### Searching crystals of space group P-3m1 for a chosen density of states near the Fermi level

Calculations with PBE in Elk search 11 crystals of space group P-3m1 for a density of states near the Fermi level of 0.35 states/eV per atom, within 0.05 states/eV per atom, one candidate at a time.

Each candidate's mean atomic mass is known in advance, as the following table shows.

| candidate | mean atomic mass (u) |
|---|---|
| NiPtSe2 | 102.93 |
| Zr2RuN3 | 54.26 |
| LiAgSn2 | 88.06 |
| CaLa2Sc | 90.71 |
| Ge2Sn | 87.99 |
| WMoN2 | 76.95 |
| CaLa2Ti | 91.44 |
| Hf2V | 135.97 |
| Al3Ni2 | 39.67 |
| Co2NiSi6 | 38.34 |
| ZnPtSe2 | 104.60 |

Among crystals of space group P-3m1, a higher mean atomic mass mostly goes with a higher density of states near the Fermi level, as earlier results show. The search uses this to pick candidates.

For the first candidate, CaLa2Ti, the calculation gives 1.51 states/eV per atom. Since the value is too high, the search moves to Co2NiSi6, whose mean atomic mass is lower at 38.34 u. Its result is 0.24 states/eV per atom. A straight line through the last two results puts the target at a mean atomic mass of about 42.94 u. Of the candidates left, Al3Ni2 comes nearest with 39.67 u, and it gives 0.27 states/eV per atom. Since the value is too low, the search moves to WMoN2, whose mean atomic mass is higher at 76.95 u. Its result is 0.45 states/eV per atom. From the last two results, a linear estimate places the target at a mean atomic mass of about 56.24 u. We choose Zr2RuN3, whose mean atomic mass of 54.26 u is nearest, and obtain 0.34 states/eV per atom. This crystal fits the target of 0.35 states/eV per atom, and the search concludes after five runs in total.